Using MACE-MPA-0 in MACE 0.3.16, we calculate the maximum zone-centre phonon frequency without LO shift of 11 crystals that contain bismuth one at a time until one lies within 20.0 cm⁻¹ of 614.8 cm⁻¹.

The table below lists the volume per atom of each candidate from earlier calculations.

| candidate | structure | volume per atom (Å³) |
|---|---|---|
| AlBi3O6 | Cm | 15.01 |
| LaLuBiP | R3m | 28.36 |
| Al2AuBi2 | C2/c | 24.52 |
| BaRu2Bi2 | I4/mmm | 25.51 |
| ScBiSeO2 | I4mm | 17.21 |
| Ba2BiPO6 | Fm-3m | 14.07 |
| GaBiO4 | P3_121 | 16.48 |
| ScPb2BiO6 | P4/mmm | 14.92 |
| Sc2BiBrO4 | P4/mmm | 18.61 |
| NaBiTe2 | I4_1/amd | 33.10 |
| Zr2InBiTe2 | P-4m2 | 25.35 |

Earlier results for crystals that contain bismuth suggest a rule. Those with a larger volume per atom mostly show a lower maximum zone-centre phonon frequency without LO shift, and this steers the choice. The search begins with Ba2BiPO6, which gives 664.3 cm⁻¹. We need a lower value and therefore a larger volume per atom. The next candidate, AlBi3O6 (15.01 Å³), yields 615.4 cm⁻¹. This crystal is the one that was looked for, and the search ends.